# Screening crystals that contain oxygen for a target minimum direct gap

Among 13 crystals that contain oxygen, one is wanted with a minimum direct gap of 3.458 eV, give or take 0.100 eV. The minimum direct gap comes from HSE06 calculations in the unnamed code, run for one candidate at a time. The structures used here come from an earlier relaxation with PBE.

To guide the choice, the mean atomic mass is known for all candidates:

| candidate | structure | mean atomic mass (u) |
|---|---|---|
| Hf3GeO8 | P2/m | 61.3 |
| InB3O6 | C2 | 24.3 |
| InCuO2 | R-3m | 52.6 |
| YScO3 | R32 | 36.4 |
| Ba2SnPbO6 | Fm-3m | 69.7 |
| InHO | Fddd | 43.9 |
| SrZrO3 | I4/mcm | 45.4 |
| ScAlGa6O12 | P1 | 34.1 |
| Sc2TaNbO8 | Cmmm | 41.0 |
| KLaSn2O6 | Pmm2 | 51.1 |
| WSiO5 | I4mm | 41.7 |
| Lu4Ti3O12 | R-3 | 54.5 |
| Ba2TaGaO6 | P4/mmm | 62.1 |

The choice here is guided by earlier results for crystals that contain oxygen, where a higher mean atomic mass has mostly come with a smaller minimum direct gap.

The search starts with ScAlGa6O12, which gives 4.425 eV. To bring the value down, a crystal with a higher mean atomic mass is needed. Sc2TaNbO8, with a mean atomic mass of 41.0 u, gives 3.777 eV. A linear estimate from the last two results points to a mean atomic mass of about 44.4 u. InHO, at 43.9 u, is the nearest of those left, and its result is 3.423 eV. This crystal is within the tolerance, and the search is complete.